At which pressure does the density of SiGeSn2 (P-4m2) reach 5.419 g/cm³, within 0.020 g/cm³? We answer this with GFN1-xTB calculations in tblite 0.8.0. Calculations are available only at 0, 1.5, 3, 4.5 and 6 GPa.

A first calculation at 0 GPa returns 5.026 g/cm³. 3 GPa is chosen next because the value is too low and pressure raises the density. This run gives 5.240 g/cm³.

A linear estimate from the last two points places the target near 5.5 GPa. We run the closest setting, 6 GPa, and obtain 5.429 g/cm³. The result is close enough to the target of 5.419 g/cm³, so no further runs are needed.